Which of 11 crystals of four elements has a shear modulus of 78 GPa, to within 4 GPa? To answer this, candidates are calculated one after another with PET-OMat-S in UPET. For each candidate, the volume per atom is available from earlier calculations. The values are as follows.

| candidate | volume per atom (Å³) |
|---|---|
| Ga2FeMoGe2 (P-4m2) | 16.08 |
| LaLuIr6B4 (P6/mmm) | 13.74 |
| Ga3In3SbP5 (Pm) | 25.02 |
| ZrHfAl3C4 (P-6m2) | 11.98 |
| NiCu2AuSn2 (I4mm) | 16.89 |
| NiPd3PtSi5 (P4mm) | 13.77 |
| Ba2TaRuO6 (Fm-3m) | 13.67 |
| GeSn2TeSe3 (P1) | 28.41 |
| TiPdPt2Si4 (Pm) | 15.36 |
| BaCa7Zn4S12 (Pm) | 22.32 |
| Hf2CoRu3Si4 (C222) | 15.03 |

In earlier results for crystals of four elements, the crystals with a larger volume per atom mostly have a lower shear modulus. The search makes use of this.

The search begins with ZrHfAl3C4, which gives 145 GPa. As the result exceeds the target, the next candidate should have a larger volume per atom. BaCa7Zn4S12, at 22.32 Å³, is chosen and yields 25 GPa. A linear estimate from the two latest results gives a volume per atom of approximately 17.75 Å³. Of the candidates not yet calculated, NiCu2AuSn2 lies nearest at 16.89 Å³, and it yields 33 GPa. This is too low, so a crystal with a smaller volume per atom is taken next. The choice is Ba2TaRuO6, with a volume per atom of 13.67 Å³, and it gives 79 GPa. The search among the crystals is therefore complete, with this crystal meeting the target of 78 GPa.